Target transverse strain for CsTlCl3 (Fm-3m): search over strain along [111] under uniaxial stress

For CsTlCl3 (Fm-3m), the strain along [111] under uniaxial stress giving a transverse strain of 1.4 % within 0.1 % is located by calculations with LDA in VASP. Calculations are available only at the following settings: -3, -1.5, +1.5 and +3 %.

A first calculation at +3 % gives -1.3 %. It is known that a crystal that is stretched in one direction usually shrinks across it. As the value was too low, the search moved to +1.5 %, and the result was -0.7 %. A linear estimate based on the last two runs points to about -3.7 %, and the nearest available setting, -3 %, yields 1.4 %. The deviation from the target is within the tolerance. The search therefore ends.

Table of all runs, listed in the order in which they were carried out:

| strain (%) | transverse strain (%) |
|---|---|
| 3 | -1.3 |
| 1.5 | -0.7 |
| -3 | 1.4 |